# The share of Cd replaced by Hg needed for a set formation energy of Zn2Cd3Te5 (Imm2)

Search over share of Cd replaced by Hg for Zn2Cd3Te5 (Imm2), target formation energy −0.399 eV/atom within 0.010 eV/atom, using r2SCAN in VASP 6.6.1. The settings are limited to 0, 33.3, 66.7 and 100 %.

Beginning at 33.3 %: −0.480 eV/atom.

Too low. A second run at 66.7 % shows which way to go. It gives −0.405 eV/atom.

The target of −0.399 eV/atom is met within tolerance, so the search stops here.